Which of 11 films that contain oxygen has an electron affinity of 1.84 eV, within 0.20 eV? The electron affinity is calculated with PBE in SIESTA, one candidate at a time. The crystal structures had been relaxed beforehand with PBEsol. For each candidate, the band gap from previous calculations is given in the table below.

| candidate | crystal structure | film | band gap (eV) |
|---|---|---|---|
| Sr2LiReO6(100) | I4/m | 11.0 Å | 0.662 |
| ZrGeO4(100) | Cmmm | 6.5 Å | 1.664 |
| ZnBe3O4(110) | Amm2 | 6.4 Å | 2.731 |
| Ba2LaNbO6(010) | C2/m | 6.1 Å | 2.751 |
| Sc2O3(11-20) | R-3 | 5.4 Å | 3.627 |
| La2CdSnO6(001) | P2_1/c | 6.0 Å | 2.245 |
| LaScO3(100) | Pnma | 8.6 Å | 3.755 |
| AlInCdO4(11-20) | R3m | 5.0 Å | 1.010 |
| WO3(100) | P4/ncc | 7.9 Å | 1.619 |
| Li2NbBiO6(11-20) | R-3 | 10.4 Å | 0.885 |
| GaInO3(100) | C2/m | 6.4 Å | 1.988 |

As a guide, earlier data on films that contain oxygen show that the electron affinity is mostly smaller for those whose band gap is larger.

1. For ZrGeO4(100), the first candidate, the electron affinity comes out as 6.06 eV.
2. This is above the target, so the next candidate has a larger band gap: LaScO3(100), with a band gap of 3.755 eV. It gives 1.77 eV.

The result agrees with the target of 1.84 eV within the tolerance. The search ends with this crystal.